At which pressure does the mean nearest-neighbour distance of Mg2SiO4 (Pnma) reach 1.726 Å, within 0.001 Å? Calculations with rigid-ion Morse in LAMMPS 22 Jul 2025 answer this. Calculations can be run only at the settings 0, 1.5, 3, 4.5 and 6 GPa, so the answer has to be taken from among these values.

The result of the first run, at 0 GPa, is 1.736 Å. Here the value is too high, and pressure usually brings the atoms closer together. This points to 3 GPa as the next setting, which yields 1.729 Å. A straight line through the last two runs reaches the target at about 4.3 GPa. The nearest available setting is 4.5 GPa, which gives 1.726 Å. The result lies within the tolerance, and the search stops here.